Among 14 crystals that contain sulfur, a crystal is sought whose density equals 3.33 g/cm³, within 0.20 g/cm³. Each candidate is calculated in turn with PET-MAD-S 1.6 in UPET. The table below gives the mean atomic mass of each candidate, which is available in advance.

| candidate | structure | mean atomic mass (u) |
|---|---|---|
| MgCdS2 | R3m | 50.2 |
| CsRbPt3S4 | Fmm2 | 103.5 |
| Rb2S | antifluorite | 67.7 |
| BaW2S6 | C2/m | 77.5 |
| Hg8Te4Se3S | C2/m | 149.0 |
| Y3AlCdS7 | P6_3 | 52.5 |
| Cd4Se3S | Cm | 89.8 |
| Zn5Te4S | R3m | 86.9 |
| LiYS2 | R-3m | 40.0 |
| LaPb2PS6 | C2/m | 77.7 |
| CdPb3S4 | Pm-3m | 107.8 |
| TiZnCu2Se2S2 | Fmm2 | 57.8 |
| TiP2S6 | Fdd2 | 33.6 |
| Hg2TeS | R3m | 140.2 |

Previous results show a trend within crystals that contain sulfur: a higher mean atomic mass mostly goes with a higher density. The search uses this to choose. As a starting point, Zn5Te4S is calculated, giving a density of 5.41 g/cm³. Because the last result is too high, MgCdS2 is chosen next for its lower mean atomic mass, 50.2 u. It yields 3.47 g/cm³. This crystal is therefore the one sought, and the search ends.